## Finding the biaxial strain in the (001) plane that gives Ti2SiGe (C2/m) a chosen maximum zone-centre phonon frequency without LO shift

Our goal: tune the biaxial strain in the (001) plane until the maximum zone-centre phonon frequency without LO shift of Ti2SiGe (C2/m) comes to 353 cm⁻¹, to within 1 cm⁻¹. Each run is a PBEsol calculation done in GPAW. Keep in mind that runs are possible only at -1, 0, +1 and +2 %, and at no other setting.

We begin at −1 %, which gives 362 cm⁻¹.

Since the first run sat at one end of the range and its value was already too high, there is only one direction left to go. So we move to 0 %, which gives 353 cm⁻¹.

That is within the tolerance of the target, so the search ends here.